### Search among crystals that contain tungsten for a target shear modulus

The question was which of 13 crystals that contain tungsten had a shear modulus of 133 GPa, within 5 GPa. It was answered by PET-OMat-S calculations in UPET, one candidate after another.

The volume per atom of each candidate was known from earlier calculations and is listed below.

```
candidate          volume per atom (Å³)
TaWMo2N2 (P4mm)                    12.3
VW3 (Cmmm)                         15.5
VWB2 (Amm2)                         9.8
RhIrW2 (Pmma)                      15.1
WMoN2 (I4mm)                       11.7
InW3 (Fm-3m)                       17.2
Co4Ru2WMo (Amm2)                   12.4
Ti2TaAl2W3 (C2)                    16.2
NbW4 (I4/mmm)                      16.5
TiWAs2 (Imm2)                      16.6
W2MoSi4Ge2 (C2/m)                  14.2
WMo6C7 (Cm)                        10.4
VW2CN2 (Amm2)                       9.9
```

Among crystals that contain tungsten, a larger volume per atom mostly went with a lower shear modulus in earlier results, and the search made use of this.

The search began with InW3, whose shear modulus came out as 37 GPa. This was too low, so a crystal with a smaller volume per atom came next: Co4Ru2WMo, with a volume per atom of 12.4 Å³. It gave 132 GPa. After two runs, Co4Ru2WMo gave 132 GPa, which met the target.